PBEsol calculations in VASP locate the share of Zn replaced by Be that gives ZnTe (zinc blende) a lattice parameter a of 5.740 Å, within 0.020 Å. We can run calculations only at 0, 25, 50, 75 and 100 %.

We start at 25 % and obtain 5.955 Å.
Too high. Since one point does not fix the direction, a second run at 75 % follows and yields 5.730 Å.
That meets the target of 5.740 Å within the tolerance, and the search stops.